Which of 11 crystals that contain antimony has a maximum zone-centre phonon frequency without LO shift of 285.3 cm⁻¹, within 6.0 cm⁻¹? The maximum zone-centre phonon frequency without LO shift is calculated with PET-OMat-S+D3(BJ) in UPET 0.3.1, one candidate at a time. The table below gives the bulk modulus of every candidate, taken from earlier calculations.

\begin{tabular}{lrr}
\hline
candidate & structure & bulk modulus (GPa) \\
\hline
Sb4Te3Se3 & Pm & 27.37 \\
In2SbP & P3m1 & 49.08 \\
Sb3AsTe4Se2 & R3m & 34.57 \\
Na3SbS3 & R3c & 28.76 \\
CaLiSb & P4/nmm & 40.76 \\
Bi2Sb2Se3S3 & R3m & 33.62 \\
AlSb & zinc blende & 53.76 \\
BiSb3Te3Se3 & R3m & 38.50 \\
Al2InSbAs2 & Imm2 & 59.61 \\
Ga3SbAsP & Imm2 & 63.27 \\
In7Sb3As4 & R3m & 47.04 \\
\hline
\end{tabular}

The choice is guided by a trend seen in earlier results for crystals that contain antimony: where the bulk modulus is higher, the maximum zone-centre phonon frequency without LO shift is mostly higher. First, BiSb3Te3Se3 is calculated, with a maximum zone-centre phonon frequency without LO shift of 188.3 cm⁻¹. The result is below the target. The next candidate should have a higher bulk modulus, and AlSb (bulk modulus 53.76 GPa) gives 317.4 cm⁻¹. Linear estimate from the last two results: the target should lie at a bulk modulus near 49.97 GPa. The closest remaining candidate is In2SbP, with 49.08 GPa. Its result is 286.5 cm⁻¹. The search ends here after three runs: this crystal meets the target.